Finding the biaxial strain in the (010) plane that gave HfSi2GeO8 (Pm) a set minimum direct gap

Task: find the biaxial strain in the (010) plane at which the minimum direct gap of HfSi2GeO8 (Pm) reached 1.871 eV, within 0.010 eV. Calculations were run with PBEsol in Quantum ESPRESSO 7.5. Runs were possible only at -1.5, 0, +1.5 and +3 %.

The series began at -1.5 %, with a result of 2.093 eV. The first run had used a setting at one end of the range, and its result was too high. Only settings on one side were left, so 0 % came next. It gave 1.970 eV. A straight line through the last two runs reached the target at about +1.2 %. The nearest available setting was +1.5 %, which gave 1.875 eV. At +1.5 % the value was 1.875 eV, close enough to 1.871 eV. The search ended after three runs.